The question for CoPdO2 (R-3m) is at which share of Co replaced by Cu its lattice parameter c reaches 17.9585 Å, within 0.0090 Å. We answer it with r2SCAN calculations in VASP. We cannot choose the setting freely, because runs are possible only at 0, 25, 50 and 75 %.

The search begins at 0 %, where the value is 17.7709 Å. Since the first run, made at the end of the range, gave a value that was too low, every setting that could raise it lies on the same side. We take 25 % next and find 17.8180 Å. The last step went the right way but not far enough, so the next run is at 50 %, further on. It gives 17.8739 Å. From a straight line through the two latest points, the target should lie near 88 %. The closest setting available, 75 %, yields 17.9528 Å. With this value inside the tolerance, the search is complete after four runs.